### Volume per atom of LaY (WC type) as a function of pressure

The aim is to find the pressure for which LaY (WC type) has a volume per atom of 26.501 Å³, with a tolerance of 0.200 Å³. Each run is a calculation with LDA in GPAW 26.7.0. Results can be looked up for the settings 0, 2, 4 and 8 GPa, but not for any intermediate setting.

The first run, at 0 GPa, gives 31.311 Å³.

Given that the value is too high and that pressure lowers the volume per atom, the appropriate next setting is 2 GPa. It yields 29.806 Å³.

A straight line through the two latest points meets the target at roughly 6.4 GPa, so the next run is at the nearest available setting, 8 GPa. It yields 26.465 Å³.

The result lies within the tolerance, and no further runs are needed.